**Re (hcp): adjusting uniaxial strain along x to reach a chosen shortest interatomic distance**

We determine the uniaxial strain along x for which the shortest interatomic distance of Re (hcp) equals 2.689 Å within 0.003 Å, and we do so by running PBEsol calculations in the unnamed code. We can only run the calculations at -3, -2.5, -2, -1.5, -1, -0.5, 0, +0.5, +1, +1.5, +2, +2.5 and +3 %.

The first run, at 0 %, gives 2.730 Å. So far the result is too high. We know that stretching a crystal usually moves its atoms apart. This points to -1.5 %, which yields 2.711 Å. A linear estimate from the last two points puts the target at about -3.24 %. The closest setting available is -3 %, and it yields 2.669 Å. The last two runs suggest, by a straight line, that the target lies at about -2.29 %. We therefore run at -2.5 %, the closest available choice, and get 2.683 Å. With the target enclosed by the runs at -2.5 % and -1.5 %, we move to -2 % between them and find 2.697 Å. The search ends here without a setting that works. Between -2.5 % and -2 % the result crosses 2.689 Å, but both values fall outside the tolerance. Of the two, -2.5 % comes closest with 2.683 Å. A straight line between them hits the target at roughly -2.29 %.